Goal: find the biaxial strain in the (001) plane at which the in-plane stress of Ga2O3 (C2/m) is -2.83 GPa, give or take 0.50 GPa. The calculations are done with GFN1-xTB in tblite. Only a fixed set of settings is available for runs, namely -2, -1, +1 and +2 %.

We start at +2 % and get 4.77 GPa.

Running -1 % next gives -2.57 GPa. The choice of side comes from the fact that more stretching needs more tensile stress, and the value before it was too high.

This falls inside the tolerance, so the search is finished.